The question is at which biaxial strain in the (010) plane the minimum direct gap of Rb2K3Cl5 (C2/m) reaches 5.364 eV, within 0.006 eV. We answer it with WC calculations in SIESTA 5.4.2. We can only run the calculation at a fixed set of settings, namely -1.2, 0, +1.2 and +2.4 %.

So first we try 0 %. That gives 5.346 eV.

The result is too low. To find out which direction helps, we make a second run at +1.2 %, which comes out at 5.249 eV.

That moved us the wrong way, so we try -1.2 %, on the other side, and get 5.375 eV.

Here we run out of settings. The target, 5.364 eV, falls between the results for -1.2 % and 0 %, which sit next to each other in the list, yet both miss the tolerance. The nearest is -1.2 % with 5.375 eV, and a linear estimate between them puts the target at roughly -0.7 %.